## Dependence of the electron affinity of Al2CS (R3m) on thickness of a film with (11-20) faces

Calculations with LDA in CP2K are used to determine the thickness of a film with (11-20) faces at which Al2CS (R3m) has an electron affinity of 3.949 eV, within 0.020 eV. The geometries come from an earlier relaxation with PBE. Runs can be carried out at 3.5, 6.9, 10.4 and 13.8 Å, and at no other settings.

The first run, at 3.5 Å, gives 2.993 eV. Because the opening run at the extreme end of the range already produced a value below the target, the search could move in one direction only. At 10.4 Å the result was 3.958 eV. This lies within the tolerance, and the search ends.